This section searches for the pressure at which Al2SbP (P-4m2) has a lattice parameter a of 4.1066 Å, within 0.0040 Å. The runs use PBE in GPAW. The data set covers 0, 1, 2 and 4 GPa and no intermediate settings.

The first run, at 0 GPa, gives 4.1390 Å. So far the result is too high, and pressure usually shortens the lattice parameters. This points to 1 GPa as the next setting. It gives 4.1181 Å. Following a straight line through the last two points, the target should be reached near 1.6 GPa. At 2 GPa, the closest available setting, the result is 4.0985 Å. Although the target of 4.1066 Å lies between the results for 1 GPa and 2 GPa, no available setting reaches it within the tolerance. These two settings are neighbours. The closest result belongs to 2 GPa, at 4.0985 Å, and interpolating linearly gives about 1.6 GPa for the target.